**Search over pressure for a chosen median optical transition energy in SnS2 (P6_3mc)**

At which pressure does the median optical transition energy of SnS2 (P6_3mc) come to 6.357 eV, within 0.020 eV? Calculations with r2SCAN+D3(BJ) (shifted to the DD-RSH-CAM gap) in VASP are used to answer this. Calculations are available only at the following settings: 0, 2, 4, 6 and 8 GPa.

Starting at 0 GPa, the result is 6.714 eV. The first run was made at a setting at one end of the range, and its value was too high, so only settings on one side remain. The next run therefore uses 4 GPa, which gives 6.487 eV.

Drawing a straight line through the last two results gives about 6.3 GPa for the target. The run is made at 6 GPa, the nearest available setting, and yields 6.406 eV. On a straight line through the two latest runs, the target falls at about 7.2 GPa. At 8 GPa, the nearest setting, the value is 6.346 eV. The result agrees with the target of 6.357 eV within the tolerance, so the search stops here.

The following table gives each of these runs in turn, in the order in which they were carried out.

```
pressure (GPa),median optical transition energy (eV)
0,6.714
4,6.487
6,6.406
8,6.346
```